## How the strain along [001] under uniaxial stress sets the volume per atom of Si (diamond)

The question here is at which strain along [001] under uniaxial stress the volume per atom of Si (diamond) comes to 20.526 Å³, to within 0.010 Å³. Calculations with MACE-MPA-0 in MACE are used to find it. We are restricted here to a fixed set of settings, namely -1.6, -0.8, 0, +0.8 and +1.6 %.

A first run at 0 % gives a value of 20.430 Å³. The result is too low. Physics helps with the next choice here: stretching a crystal usually gives it more volume. Following this, we move to +0.8 %, which gives 20.481 Å³.

If we draw a straight line through the last two results, it meets the target near +1.51 %. We therefore run at +1.6 %, the closest available setting, and obtain 20.531 Å³. Since this falls within the tolerance, the search ends after three runs.